Share of Te replaced by S needed to reach a target electron affinity in Bi2Te3 (single layer)

The task is to find the share of Te replaced by S at which Bi2Te3 (single layer) has an electron affinity of 5.35 eV, to within 0.03 eV. The calculations use PBE in Quantum ESPRESSO 7.5. Keep in mind that runs exist only for 0, 33.3, 50, 83.3 and 100 %, so the answer must be one of these settings.

At 83.3 %, the starting point, the result is 5.29 eV.

That lies too low. To learn which way the value moves, a second run is made at 100 %. It gives 5.37 eV.

With 5.37 eV at 100 %, the target is met, and we stop after two runs.